One candidate at a time, HSEsol calculations in the unnamed code give the band gap of 12 crystals of space group R3 until one reaches 3.53 eV, within 0.10 eV. These calculations used structures already relaxed with PBE.

Each candidate comes with a known mean atomic mass, as follows:

| candidate | mean atomic mass (u) |
|---|---|
| MgZnSi2O6 | 24 |
| MgZnGe2O6 | 33 |
| Li7NbO6 | 17 |
| AlGaIn2O6 | 42 |
| Pd4Te5S3 | 97 |
| GaIn3O6 | 51 |
| NiSbO3 | 46 |
| AlInO3 | 38 |
| MgZnSiGeO6 | 29 |
| Li7BiO6 | 25 |
| LuAl3O6 | 35 |
| Lu2AlGaO6 | 54 |

The choice rests on earlier results for crystals of space group R3. There, the band gap is mostly smaller where the mean atomic mass is higher. A first run on MgZnSiGeO6 returns a band gap of 5.17 eV. Above target, so NiSbO3 is chosen for its higher mean atomic mass of 46 u. It yields 2.54 eV. The last result is below the target, so the search moves to a lower mean atomic mass. LuAl3O6, with 35 u, gives 6.61 eV. The last two points suggest, on a straight line, a mean atomic mass of about 43 u. With 42 u, AlGaIn2O6 is the closest remaining choice, giving 3.46 eV. The search ends here, after four runs. This crystal is the one sought.